Selecting from crystals of space group Fm-3m by maximum zone-centre phonon frequency without LO shift

One at a time, 14 crystals of space group Fm-3m are calculated with MACE-MPA-0 in MACE until one has a maximum zone-centre phonon frequency without LO shift of 695 cm⁻¹, within 30 cm⁻¹.

The table lists the known mean atomic mass of every candidate.

| candidate | mean atomic mass (u) |
|---|---|
| Ba2LiBrO6 | 45.7 |
| Ba2ZrPbO6 | 66.9 |
| CuAg7 | 102.3 |
| Sr2TiReO6 | 50.5 |
| Sr2AgIO6 | 50.6 |
| Ba2TiNbO6 | 51.1 |
| RuPb2BiO6 | 82.0 |
| BaSrRu2O6 | 52.3 |
| FeNi7 | 58.3 |
| FeAg3 | 94.9 |
| Mg2ZrTiO6 | 28.4 |
| Ba2MgTeO6 | 52.3 |
| La2ScTiO6 | 46.7 |
| Sr2ZrHfO6 | 54.1 |

In earlier results for crystals of space group Fm-3m, mean atomic mass and maximum zone-centre phonon frequency without LO shift mostly move in opposite directions, a higher mean atomic mass coming with lower values of maximum zone-centre phonon frequency without LO shift. The next candidate is chosen accordingly.

1. The first candidate is RuPb2BiO6, with a maximum zone-centre phonon frequency without LO shift of 636 cm⁻¹.
2. The value is too low, so Ba2ZrPbO6 is tried next for its lower mean atomic mass of 66.9 u. It gives 712 cm⁻¹.

This is the crystal that was looked for, and the search ends.